For NbN (NiAs type), the biaxial strain in the (0001) plane is to be found at which the maximum zone-centre phonon frequency without LO shift equals 635.47 cm⁻¹ to within 1.00 cm⁻¹. The question is answered by calculations with r2SCAN, using VASP 6.6.1. No settings other than 0, +1, +2 and +3 % were considered in the calculations.

First, a run at 0 % is performed, giving 664.68 cm⁻¹. The extreme setting used first gave too high a value. Consequently, only the settings on one side were left to be tried, and the run with +2 % followed, yielding 644.85 cm⁻¹.

By a linear estimate from the last two runs, the target lies at about +2.9 %. The run is made at the nearest available setting, +3 %, and gives 635.69 cm⁻¹. This value lies within the tolerance, so the search was concluded after three runs.